Selecting from crystals that contain sulfur by minimum direct gap

We search among 14 crystals that contain sulfur for one with a minimum direct gap of 0.48 eV within 0.09 eV, computing one candidate at a time with RPBE in SIESTA. We take the crystal structures as relaxed with PBEsol and do not relax them again.

We start from the mean atomic mass, which is known for all candidates:

| candidate | structure | mean atomic mass (u) |
|---|---|---|
| AlGa2InS6 | R3 | 47.36 |
| Cd5HgS6 | P3m1 | 79.58 |
| ZnHgSeS | P3m1 | 94.25 |
| BaHfS3 | P4mm | 82.40 |
| HfSnS3 | Pnma | 78.68 |
| Mg5TeS4 | R-3m | 37.74 |
| TaNbAl2S8 | C2 | 48.69 |
| Sr4Se3S | R-3m | 77.43 |
| Zn5HgS6 | P3m1 | 59.99 |
| SrLa3As3S | P-6m2 | 95.15 |
| ZnS | P3m1 | 48.72 |
| Pb4TeSe2S | C2/m | 143.30 |
| In2SeS2 | Cc | 74.55 |
| SrHfS3 | P4mm | 72.46 |

Among crystals that contain sulfur, a higher mean atomic mass has mostly gone together with a smaller minimum direct gap in earlier results, and the search makes use of this.

For SrLa3As3S, the first candidate, we obtain a minimum direct gap of 0.99 eV. This is too high, so we take a crystal with a higher mean atomic mass next: Pb4TeSe2S, whose mean atomic mass is 143.30 u. It gives 0.54 eV. The value meets the target of 0.48 eV within the tolerance, so this crystal is the one we want.